## Screening crystals that contain oxygen by Young's modulus

We have 14 crystals that contain oxygen. We want one with a Young's modulus of 83.80 GPa, give or take 6.00 GPa. Each candidate is calculated in turn with SevenNet-0 in SevenNet. The volume per atom of every candidate is known from earlier calculations. Here they are.

| candidate | structure | volume per atom (Å³) |
|---|---|---|
| MgZn4CdO6 | R3 | 13.07 |
| Y2TaNbO8 | P2 | 12.69 |
| Sr2ZrRuO6 | P4/mmm | 13.78 |
| Sr2Ca2Bi2O | Imm2 | 30.16 |
| NaSn2HO5 | Cm | 13.72 |
| Zn2Al3InO8 | R-3m | 10.63 |
| K2NbSbO6 | Fm-3m | 13.22 |
| HfRuPb2O6 | C2/m | 13.36 |
| Ba3Sr2CaO6 | P-62m | 19.06 |
| LaTiSeO2 | P4/mmm | 16.56 |
| Ca2TaSnO6 | P4/mmm | 13.48 |
| Pb2OF5 | C2/m | 17.00 |
| ZrTi2NbO8 | Imm2 | 11.78 |
| In3SbO6 | R3 | 13.71 |

Among crystals that contain oxygen, a larger volume per atom mostly goes with a lower Young's modulus. Earlier results show this. It guides which candidate to try next.

We start with In3SbO6. The result is 111.65 GPa.

The last result is too high. So the next candidate has a larger volume per atom: LaTiSeO2, at 16.56 Å³. It gives 121.38 GPa.

This goes against the rule of thumb: LaTiSeO2 lies further from the target. The volume per atom alone does not decide the outcome. We go on. We are above the target. We pick a crystal with a larger volume per atom. That is Ba3Sr2CaO6, with 19.06 Å³, and it gives 80.07 GPa.

With 80.07 GPa, Ba3Sr2CaO6 reaches the target of 83.80 GPa. The search ends after three runs.